The aim is to find which of 11 crystals that contain cadmium has a shear modulus of 67.0 GPa to within 2.0 GPa. Candidates are taken one at a time and calculated with MACE-MPA-0+D3(BJ) in MACE 0.3.16. The candidates and their volume per atom, as known from earlier calculations, are these:

```
candidate     structure  volume per atom (Å³)
Zn2Be3Cd2S7         R3m                18.442
ZnCdBi4O12           Pm                14.127
Mg3CdO4            Amm2                13.540
ZrCdAu6S6            R3                23.217
CdHgSeS             R3m                27.470
MgZn3Cd2O6           Cm                13.414
Cd2PbI6             R3m                37.088
MgTiCdSnO6           R3                11.727
Cd4Hg2SeS5         P3m1                26.163
In2CdSeS3            P1                26.265
MgAl2Ga2CdO8       Imm2                10.603
```

In crystals that contain cadmium, as earlier results show, the shear modulus mostly decreases as the volume per atom becomes larger. This served as our guide in the search.

The first candidate is Cd2PbI6, and its shear modulus comes out as 7.9 GPa. The result is below the target. We therefore pick MgZn3Cd2O6, whose volume per atom is smaller at 13.414 Å³, and obtain 28.1 GPa. To bring the value up, we take MgAl2Ga2CdO8, which has a smaller volume per atom (10.603 Å³). This gives 68.4 GPa. This is the crystal we were looking for, so the search ends here.